## Candidates for a target elastic constant C13 among crystals of space group R3m

The task is to find which of 13 crystals of space group R3m has an elastic constant C13 of 85.79 GPa, within 2.00 GPa. Single-candidate runs with PBEsol in Quantum ESPRESSO 7.5 are used.

For each candidate, the volume per atom from earlier calculations is as follows.

| candidate | volume per atom (Å³) |
|---|---|
| MgZnO2 | 11.821 |
| ZnHgS2 | 22.140 |
| B2SbP | 14.616 |
| InCdAsS | 26.513 |
| B5As2P3 | 12.377 |
| ScInS2 | 21.529 |
| GeSe | 21.880 |
| ScAl2GaN4 | 9.290 |
| MgSc2O4 | 12.047 |
| ZnAlSbS | 24.177 |
| GeS | 19.297 |
| Sc2AlInN4 | 10.790 |
| GeTe | 26.149 |

Earlier results for crystals of space group R3m show that those with a larger volume per atom mostly have a lower elastic constant C13. This guides the choice of candidates.

The search begins with B5As2P3, for which the calculated elastic constant C13 is 43.66 GPa. The value is below the target. The next candidate, ScAl2GaN4, has a smaller volume per atom (9.290 Å³) and gives 87.69 GPa. This is within the tolerance of the target, so this crystal is the one sought.